### Search over strain along [110] under uniaxial stress for a wanted volume per atom in ZrMo2 (cubic Laves)

Search over strain along [110] under uniaxial stress for ZrMo2 (cubic Laves), target volume per atom 18.032 Å³ within 0.010 Å³, using EAM in LAMMPS 22 Jul 2025. Choice of setting is restricted to -1.6, -0.8, 0, +0.8 and +1.6 %.

Start at 0 %, giving 18.087 Å³.

So far the value is too high. It is known that stretching a crystal usually gives it more volume, so the next run uses −0.8 % and gives 18.036 Å³.

This lies within tolerance. No further runs are needed.